Target: electron affinity of Bi3SbTe6 (single layer) equal to 4.541 eV within 0.007 eV, varying strain along a shortest lattice vector under uniaxial stress. Method r2SCAN, code GPAW. The setting can only take the values 0, +0.5, +1 and +2 %.

A first run at 0 % yields 4.410 eV.

Too low at the extreme setting means the remaining settings are all on one side. The next run uses +1 % and returns 4.470 eV.

A straight-line estimate through the last two runs gives about +2.18 %. Running the nearest setting, +2 %, yields 4.545 eV.

That is close enough to 4.541 eV to be within the tolerance, so no further runs are needed.